### Finding the pressure that gives GaAlAs2 (P3m1) a target lattice thermal conductivity at 300 K

The task is to find the pressure at which the lattice thermal conductivity at 300 K of GaAlAs2 (P3m1) reaches 34.7 W/(m K), within 0.2 W/(m K). Each run is a PET-OMat-S+D3(BJ) calculation in UPET. Calculations can be performed at 0, 2, 4 and 8 GPa only.

A first calculation at 0 GPa gives 35.4 W/(m K).

With the first run at an end of the range and its value too high, only one direction is left to explore. The workflow continues with 4 GPa: 33.0 W/(m K).

A straight line through the last two runs reaches the target at about 1.2 GPa. The nearest available setting is 2 GPa, which gives 34.8 W/(m K).

With this result inside the tolerance, the workflow finishes after three runs.